The question is which biaxial strain in the (0001) plane brings the band gap of AlF3 (R-3c) to 7.52 eV, within 0.01 eV. Runs with PBEsol in Quantum ESPRESSO 7.5 are used to find it. Each calculation must use one of the settings 0, +1, +2 and +3 %. Settings outside this list are not available.

The search begins at 0 %, which gives 7.68 eV. The first run was made at an extreme setting. Its result was too high. This left only the settings on one side as candidates. The next choice was +2 %, which gave 7.52 eV. This result lies within the tolerance, so the search ends here.